The density of states near the Fermi level of AlCo (CsCl type) as a function of thickness of a film with (110) faces

The aim is the thickness of a film with (110) faces that brings the density of states near the Fermi level of AlCo (CsCl type) to 0.88 states/eV per atom within 0.02 states/eV per atom. The calculations use PBEsol in VASP 6.6.1. Calculations are available only at 6, 8, 10 and 12 Å.

The first run, at 10 Å, gives 0.60 states/eV per atom. This is below the target, and a single run does not show which way to move, so a second run is made at 8 Å. It gives 0.72 states/eV per atom.

The direction was correct but the step too small. The run at 6 Å, beyond the last one, yields 0.87 states/eV per atom. The target of 0.88 states/eV per atom is thus met within the tolerance, and the search stops here.